At which biaxial strain in the (0001) plane does HfTiC2 (R-3m) have a volume per atom of 11.33 Å³? We accept a deviation of 0.02 Å³. The calculations use r2SCAN in VASP 6.6.1. The available settings are -2.25, -1.5, -0.75 and 0 %. No other values can be used.

First we calculate at -1.5 %. This gives 11.08 Å³. The current value is too low. Because stretching a crystal usually gives it more volume, the next setting is -0.75 %. This run gives 11.21 Å³. We draw a straight line through the last two results. It meets the target at about -0.06 %. We run at 0 %, the closest setting we have, and get 11.33 Å³. This lies within the tolerance. The search took three runs.